# Biaxial strain in the (001) plane and the mean nearest-neighbour distance of SrCaTiPbO6 (I-4)

The task is to find the biaxial strain in the (001) plane at which SrCaTiPbO6 (I-4) has a mean nearest-neighbour distance of 2.0737 Å, to within 0.0010 Å. Calculations with r2SCAN, run in the unnamed plane-wave code, are used for this. The setting can take only the values -2.25, -1.5, -0.75 and 0 %, and each run uses one of these.

The search starts at -2.25 %. The result there is 2.0714 Å. The value so far is too low. Since stretching a crystal usually moves its atoms apart, the next setting is -1.5 %, which gives 2.0766 Å. Neither -2.25 % nor -1.5 % gives a result within the tolerance, although these neighbouring settings bracket the target of 2.0737 Å. Of the two, -2.25 % is closer, with 2.0714 Å. Interpolating linearly between them gives about -1.92 % for the target.